We search 13 crystals that contain silicon for a density of 4.468 g/cm³ within 0.200 g/cm³, computing one candidate at a time with PBEsol in VASP. The table below lists the mean atomic mass of every candidate, which is already known.

| candidate | mean atomic mass (u) |
|---|---|
| CaSi2 (rutile) | 32 |
| NaCa2LiSi2H2O8 (P1) | 19 |
| W3Si2Ge4 (Fmm2) | 100 |
| Si4Ge7Sn3 (R3m) | 70 |
| CoNiMoSi6 (P3m1) | 42 |
| Li4InAgSi2 (R-3m) | 38 |
| Ti5Pd3Si8 (Pm) | 49 |
| Ba2VSiO6 (P4/mmm) | 45 |
| SiSn (I2_12_12_1) | 73 |
| Si5PbN8 (Pm) | 33 |
| TiSiO4 (Cmmm) | 23 |
| SiO2 (Ima2) | 20 |
| Zr2TaNbSi4 (P2/m) | 71 |

Past results for crystals that contain silicon guide the search. In these crystals a higher mean atomic mass mostly means a higher density.

First you compute Si4Ge7Sn3 and get 4.781 g/cm³. The value is too high. Next is Ti5Pd3Si8, whose mean atomic mass of 49 u is lower, and the result is 5.636 g/cm³. The result for Ti5Pd3Si8 moves away from the target, against the rule of thumb, so the mean atomic mass is not all that counts. The search continues. Since the value exceeds the target, Li4InAgSi2 comes next, with a lower mean atomic mass of 38 u. It gives 4.268 g/cm³. Li4InAgSi2 meets the target with 4.268 g/cm³, after three runs.